The task here is to pick out, from 11 films with (100) faces, one with a minimum direct gap of 2.4 eV to within 0.1 eV. The minimum direct gap is calculated one crystal after another, using r2SCAN+rVV10 in the unnamed plane-wave code. We already have the mean nearest-neighbour distance for all candidates from earlier calculations:

```
candidate,crystal structure,film,mean nearest-neighbour distance (Å)
TiGeO4(100),Cmmm,6.4 Å,1.821
Li3PS4(100),I-42m,11.1 Å,2.157
InTlS2(100),I4/mcm,15.5 Å,2.686
WO3(100),P4/ncc,7.9 Å,1.765
Cu2GeSe2S(100),Cmc2_1,5.8 Å,2.275
Sr3SiO(100),Pnma,10.6 Å,2.631
ZrO2(100),Pca2_1,13.3 Å,2.020
Al4GaP5(100),Imm2,7.8 Å,2.328
BaSrCa2Sb2O(100),I4mm,4.8 Å,2.709
Ca4P2O(100),I4/mmm,9.0 Å,2.518
BeCdSn2P4(100),I-4,14.2 Å,2.313
```

Earlier results for films with (100) faces show that those with a larger mean nearest-neighbour distance mostly have a smaller minimum direct gap. That guides which candidate to try.

1. I started with BeCdSn2P4(100), which gives a minimum direct gap of 0.3 eV.
2. The result is below the target, so the next candidate should have a smaller mean nearest-neighbour distance. WO3(100) has 1.765 Å and comes out at 2.5 eV.

This result fits, so this crystal is the answer and the search ends.